**Value of biaxial strain in its plane giving a required maximum zone-centre phonon frequency without LO shift for ZrTiTe4 (single layer)**

For ZrTiTe4 (single layer), the biaxial strain in its plane is varied until the maximum zone-centre phonon frequency without LO shift is 228.7 cm⁻¹ within 0.5 cm⁻¹. All runs use PET-OMat-S in UPET. The settings open to calculation are -1.2, 0, +1.2 and +2.4 %, and no others.

Starting at 0 % gives 239.1 cm⁻¹.

The result lies above the target, and a single run gives no direction. The run at +1.2 % gives 235.4 cm⁻¹.

A straight line through the last two runs reaches the target at about +3.4 %. The nearest available setting, +2.4 %, gives 228.5 cm⁻¹.

That is close enough to the target, so the search stops here.